Target: an in-plane stress of 2.4 GPa for ZnS (zinc blende), within 0.3 GPa. Variable: biaxial strain in the (001) plane. Method: optB88-vdW in VASP 6.6.1. Runs are possible only at the following settings: -3, -1.5, +1.5 and +3 %.

At −1.5 %, the first calculation yields −1.4 GPa.

+3 % is chosen next because the value so far is too low and more stretching needs more tensile stress. It gives 2.4 GPa. That lies within the tolerance, so no further run is needed. Total: two runs.